### Identifying a crystal of suitable surface energy among films with (110) faces that contain silicon

Which of 12 films with (110) faces that contain silicon has a surface energy of 1.91 J/m², within 0.07 J/m²? The surface energy is calculated with PBE in Quantum ESPRESSO 7.5 for one candidate at a time.

The table below lists the mean nearest-neighbour distance of every candidate, taken from earlier calculations.

```
candidate      crystal structure    film  mean nearest-neighbour distance (Å)
In2Si2O7(110)               C2/m  15.7 Å                               1.7332
TiSiO4(110)               I4_1md   4.4 Å                               1.7460
NbW2Si6(110)                C2/m   8.6 Å                               2.5257
SiS2(110)                  I-42d  10.0 Å                               2.0950
NiPdSi(110)         half-Heusler   9.8 Å                               2.3614
WSi2(110)                 I4/mmm  13.7 Å                               2.5561
VCo2Si(110)              Heusler   6.0 Å                               2.3777
CoNiSiGe(110)               Pmm2   6.8 Å                               2.3363
NiMoSi(110)         half-Heusler   9.9 Å                               2.3782
TiMoSi4(110)                F222   6.1 Å                               2.4479
Sc2Si2O7(110)               C2/m  10.3 Å                               1.7194
SiO2(110)                 C222_1   8.8 Å                               1.6045
```

Among films with (110) faces that contain silicon, a larger mean nearest-neighbour distance mostly goes with a higher surface energy, according to earlier results. The search makes use of this. The calculation for NiPdSi(110), taken first, yields 1.25 J/m². Too low a value calls for a larger mean nearest-neighbour distance, so WSi2(110) (2.5561 Å) follows. It gives 2.28 J/m². A linear estimate from the last two results puts the target near a mean nearest-neighbour distance of 2.4862 Å. The nearest remaining candidate is TiMoSi4(110) (2.4479 Å), which yields 2.31 J/m². The value for TiMoSi4(110) departs from the expected trend and moves away from the target. This shows that the mean nearest-neighbour distance is not the sole influence. The search continues. To bring the value down, the next candidate is VCo2Si(110), with a smaller mean nearest-neighbour distance of 2.3777 Å. Its result is 1.87 J/m². This crystal matches the target 1.91 J/m², so the search stops here after four runs.